## Adjusting share of Pt replaced by Cu to reach a target bulk modulus in Pt (fcc)

Target for this series: a bulk modulus of 154.25 GPa for Pt (fcc), within 6.00 GPa, by adjusting the share of Pt replaced by Cu. Calculations are done with PET-OMAD-S in UPET 0.3.1. Calculations could be carried out only at the following settings: 0, 25, 50, 75 and 100 %.

At 75 %, the result was 184.62 GPa.

As the value is too high and the direction is not yet known, a second point was calculated at 50 %. The result was 198.23 GPa.

That step increased the distance to the target. The search was therefore continued on the other side, at 100 %, giving 152.10 GPa.

The result agrees with the target of 154.25 GPa within the tolerance, so no further runs are needed. The search took three runs.